### A search over strain along [001] under uniaxial stress for a chosen density of CsCdF3 (cubic perovskite)

This search concerned the strain along [001] under uniaxial stress needed for CsCdF3 (cubic perovskite) to reach a density of 5.329 g/cm³, within 0.004 g/cm³. The density was calculated with CHGNet 0.3.0+D3(BJ), using the chgnet package. Runs could be performed only at 0, +1.2, +2.4 and +3.6 %.

The first run, at 0 %, gave 5.415 g/cm³. At this stage the result was too high. It is known that stretching a crystal usually lowers its density, so the search moved to +2.4 %. There the value was 5.359 g/cm³. A linear estimate from the last two runs put the target at about +3.7 %, so the next run was made at the nearest available setting, +3.6 %. It gave 5.331 g/cm³. That value was close enough to 5.329 g/cm³, and no further runs were made. In total the search took three runs.

For reference, the runs were gathered in the following table in chronological order.

| strain (%) | density (g/cm³) |
|---|---|
| 0 | 5.415 |
| 2.4 | 5.359 |
| 3.6 | 5.331 |